**Finding the biaxial strain in the (001) plane that gives Sc2AlGaN4 (Cm) a target band gap**

Task: find the biaxial strain in the (001) plane at which the band gap of Sc2AlGaN4 (Cm) reaches 1.509 eV, within 0.003 eV. Each run calculates the band gap with r2SCAN+rVV10 in VASP 6.6.1. All calculations use structures relaxed earlier with PBE. Only the settings -4.5, -3, -1.5 and 0 % are available for runs.

The search starts at 0 % with a result of 1.434 eV. The first run used an end of the available range and gave a value below the target. Only settings on one side remain, so -1.5 % is run next. It gives 1.502 eV. The direction was right but the step too short. Going further, to -4.5 %, gives 1.672 eV. Since the results at -4.5 % and -1.5 % bracket the target, -3 % is tried next and gives 1.510 eV. The tolerance is met, which completes the search after four runs.